At what pressure does GaAs (zinc blende) reach a mean nearest-neighbour distance of 2.456 Å, to within 0.003 Å? To find out, we run PET-OMat-S calculations in UPET at several settings. You can choose from 0, 1.5, 3 and 6 GPa. Other settings cannot be run.

Our first setting is 0 GPa, which gives 2.492 Å. We know that pressure usually brings the atoms closer together. With the current value too high, the workflow steps to 1.5 GPa and obtains 2.472 Å. From the last two runs, a linear estimate lands at about 2.7 GPa. The closest setting we have is 3 GPa. There the value is 2.455 Å. This meets the target within the tolerance. The search took three runs in total.

All runs are summarised in the following table, kept in the order in which they ran.

<table>
<tr><th>pressure (GPa)</th><th>mean nearest-neighbour distance (Å)</th></tr>
<tr><td>0</td><td>2.492</td></tr>
<tr><td>1.5</td><td>2.472</td></tr>
<tr><td>3</td><td>2.455</td></tr>
</table>